**The density of states near the Fermi level of crystals that contain lanthanum: locating a chosen value**

To find which of 14 crystals that contain lanthanum reaches a density of states near the Fermi level of 0.44 states/eV per atom within 0.02 states/eV per atom, calculations with RPBE in Quantum ESPRESSO 7.5 are made candidate by candidate. The structures used here had been relaxed beforehand with PBEsol.

Listed below is the mean atomic mass of every candidate, which is known in advance.

| candidate | structure | mean atomic mass (u) |
|---|---|---|
| LaIr3Si2 | P6/mmm | 128.6 |
| LaH2 | fluorite | 47.0 |
| LaZn3Si2 | P6/mmm | 65.2 |
| La2HfCoO6 | P4/mmm | 61.1 |
| LaMg2Ge2 | P-3m1 | 66.6 |
| LaGe2Sn2 | P-3m1 | 104.3 |
| LaO | rock salt | 77.5 |
| La2MoN2O2 | P-6m2 | 62.0 |
| La2TiCoO6 | P4/mmm | 48.1 |
| LaCd2Ge2 | P-3m1 | 101.8 |
| LaRu3Si2 | P6/mmm | 83.0 |
| LaMnPS | P4/nmm | 64.2 |
| LaC2 | I4/mmm | 54.3 |
| LaAl2Ge2 | P-3m1 | 67.6 |

Since earlier results for crystals that contain lanthanum show a higher mean atomic mass mostly going with a higher density of states near the Fermi level, the candidates are chosen accordingly. Calculated first, LaC2 gives 0.34 states/eV per atom. Since the result is too low, the next candidate has a higher mean atomic mass. This is LaMg2Ge2, at 66.6 u, and it gives 0.54 states/eV per atom. Taking a straight line through the last two results, a mean atomic mass of about 60.4 u should meet the target. This makes La2HfCoO6, at 61.1 u, the next choice, and it gives 0.19 states/eV per atom. A straight line through the last two results puts the target at a mean atomic mass of about 65.0 u. Of those left, LaZn3Si2 comes nearest (65.2 u), and it gives 0.45 states/eV per atom. Since this is within the tolerance of the target value, this crystal is the one that was looked for, found after four runs.